Here 11 films with (10-10) faces are screened for a surface energy of 0.625 J/m², within 0.080 J/m². The surface energy of each candidate is computed separately with MACE-MPA-0 in MACE 0.3.16.

Earlier calculations provide the mean nearest-neighbour distance of the candidates. The following table summarises them.

| candidate | crystal structure | film | mean nearest-neighbour distance (Å) |
|---|---|---|---|
| Nb2CO(10-10) | R-3m | 3.7 Å | 2.11 |
| CuSn(10-10) | NiAs type | 14.3 Å | 2.62 |
| AuSn(10-10) | NiAs type | 7.6 Å | 2.82 |
| MgAlAu2(10-10) | P6_3/mmc | 11.5 Å | 2.66 |
| AlN(10-10) | wurtzite | 5.4 Å | 1.81 |
| HfTi2C3(10-10) | P-3m1 | 10.9 Å | 2.10 |
| TiSiC2(10-10) | P6_3mc | 8.4 Å | 1.89 |
| Ta2VC3(10-10) | P-3m1 | 10.8 Å | 2.07 |
| FeNi(10-10) | R-3m | 3.6 Å | 2.42 |
| Ta5NbN6(10-10) | P-62m | 9.0 Å | 2.02 |
| Mg10CdPb(10-10) | P-62m | 4.8 Å | 3.12 |

For films with (10-10) faces, earlier results link mean nearest-neighbour distance and surface energy. Those with a larger mean nearest-neighbour distance mostly have a lower surface energy. This relation guides the choice.

The search starts with TiSiC2(10-10), which gives 1.912 J/m².

Since the result lies above the target, a crystal with a larger mean nearest-neighbour distance is taken next: FeNi(10-10), at 2.42 Å, which gives 2.131 J/m².

Contrary to expectation, FeNi(10-10) lies further from the target. This shows that the mean nearest-neighbour distance alone does not decide the outcome. Since the result is too high, Mg10CdPb(10-10) is chosen next for its larger mean nearest-neighbour distance of 3.12 Å. It yields 0.679 J/m².

The result meets the target of 0.625 J/m² within the tolerance. This crystal is the one sought, and the search ends after three runs.